## Picking out one of the films with (110) faces that contain silver by its work function

Which of these 12 films with (110) faces that contain silver has a work function of 3.29 eV, within 0.07 eV? We find out by calculating work function for one candidate after another with PBEsol in the unnamed code. For each candidate, the mean nearest-neighbour distance is already known from earlier calculations, as shown in the table.

| candidate | crystal structure | film | mean nearest-neighbour distance (Å) |
|---|---|---|---|
| In3Ag5Au(110) | – | 12 Å, In at the surface | 2.87 |
| AgAu5(110) | C2/m | 8.2 Å | 2.76 |
| Ag3Au11Pt4(110) | – | 8 Å, Pt at the surface | 2.70 |
| Ag2Au3Pd5(110) | – | 10 Å, Ag at the surface | 2.77 |
| ZrAg5(110) | P4/mmm | 4.1 Å | 2.82 |
| SrAg2(110) | Imma | 6.0 Å | 2.89 |
| Sc5NiAg2Au2(110) | – | 9 Å, Au at the surface | 2.72 |
| TaAgS3(110) | Cmcm | 13.0 Å | 2.44 |
| Cd3Ag5Au(110) | – | 12 Å, Cd at the surface | 2.86 |
| Sc5Cd2NiAg2(110) | – | 9 Å, Cd at the surface | 2.78 |
| Cu3Ag5Au(110) | – | 12 Å, Cu at the surface | 2.69 |
| Ag2Au7(110) | – | 13 Å, Ag at the surface | 2.83 |

Here's a helpful pattern: among films with (110) faces that contain silver, the mean nearest-neighbour distance and the work function tend to move in opposite directions. A larger mean nearest-neighbour distance mostly means a smaller work function.

Our first calculation is for Sc5NiAg2Au2(110), and it gives 3.54 eV.

Since the result is above the target, we pick Ag2Au3Pd5(110) with its larger mean nearest-neighbour distance of 2.77 Å. That gives 4.95 eV.

So Ag2Au3Pd5(110) took us further from the target, even though mean nearest-neighbour distance said otherwise. Mean nearest-neighbour distance is only a rough guide, and the search continues. Since the result is above the target, we pick SrAg2(110) with its larger mean nearest-neighbour distance of 2.89 Å. That gives 3.28 eV.

So this is the crystal we were looking for.